## A search among crystals of three elements for a given minimum direct gap

The target is a minimum direct gap of 4.56 eV, within 0.20 eV. There are 10 crystals of three elements to choose from. Each is calculated in turn with TASK in GPAW 26.7.0. All structures come from an earlier relaxation with PBE. The candidates and their known mean atomic masses are listed below.

| candidate | mean atomic mass (u) |
|---|---|
| Pb2SeS (Pmm2) | 131 |
| CsLuS2 (R-3m) | 93 |
| CsMgF3 (cubic perovskite) | 43 |
| MgTiO3 (R-3) | 24 |
| Si3SnC4 (P3m1) | 31 |
| YTaO4 (P2/c) | 56 |
| CaMg2Sb2 (P-3m1) | 66 |
| YClO (P4/nmm) | 47 |
| PbTiO3 (cubic perovskite) | 61 |
| MgCdSe2 (P3m1) | 74 |

Among crystals of three elements, a higher mean atomic mass mostly goes with a smaller minimum direct gap. This follows from earlier results and guides the search.

The search begins with PbTiO3. Its minimum direct gap is 2.39 eV. This is under the target. Next is Si3SnC4, with a lower mean atomic mass of 31 u. The result is 3.38 eV. Since the value is too low, we move to a lower mean atomic mass. The candidate is MgTiO3 (24 u), which gives 4.46 eV. The result is close enough to the target of 4.56 eV. This crystal is the answer, found after three runs.